We look for the biaxial strain in the (001) plane that gives VCoSi (half-Heusler) a volume per atom of 13.68 Å³, within 0.04 Å³. Each run is a PET-OMat-S calculation in UPET. Runs were possible at a fixed set of settings only. These were 0, +1, +2 and +3 %.

The search begins at +1 %, with a result of 13.43 Å³.
The current value is too low. Here the physics helps, since stretching a crystal usually gives it more volume. The next setting is therefore +2 %. It gives 13.60 Å³.
The value moved toward the target but stopped short. The next run, at +3 %, gives 13.78 Å³.
The search ends without a match. The target of 13.68 Å³ lies between the results for +2 % and +3 %, two neighbouring settings. Neither result is within the tolerance. The closest is +2 %, with 13.60 Å³. A straight line between the two results reaches the target at about +2.4 %.